### Finding the pressure at which Ge5Sn3 (Pm) reaches a target lattice parameter a

Target: a lattice parameter a of 5.944 Å ± 0.004 Å for Ge5Sn3 (Pm). Runs with GFN1-xTB in tblite vary the pressure until the target is met. Runs are possible only at 0, 0.5, 1 and 2 GPa.

A run at 0 GPa opens the search with 5.964 Å. Because pressure usually shortens the lattice parameters, a value that is too high calls for a step toward 1 GPa. That run yields 5.928 Å.

By a straight line through the two latest runs, the target falls at about 0.56 GPa. The closest setting, 0.5 GPa, yields 5.946 Å. This meets the target of 5.944 Å within the tolerance, and the search stops.